## Finding the strain along [0001] under uniaxial stress that gives La2ScAlO6 (R-3) the wanted band gap

We looked for the strain along [0001] under uniaxial stress at which the band gap of La2ScAlO6 (R-3) comes to 4.0 eV, give or take 0.1 eV. All runs were done with PBEsol in Quantum ESPRESSO. The available runs cover -4.5, -3, -1.5 and 0 %, and nothing in between or beyond.

A first calculation at -1.5 % comes out at 4.3 eV. The target is lower than that, but one point isn't enough to know which way to go. A run at 0 % gives 4.4 eV.

This step took the value further from the target, so the next run is at -4.5 %, on the opposite side. The result is 4.0 eV. That result is within the tolerance, which ends the search.